For RbAlO2 (Fd-3m), we vary the share of Al replaced by Ga until the mean nearest-neighbour distance matches 2.159 Å within 0.004 Å. All runs use PBEsol in VASP 6.6.1. The available settings are limited to 0, 25, 50, 75 and 100 %.

The search begins at 100 %, which gives 2.221 Å.
Because the first run already sits at the end of the available range and its result is too high, the search continues on the one remaining side with 50 %, which yields 2.161 Å.
The search therefore ends after two runs, since the result falls within the tolerance.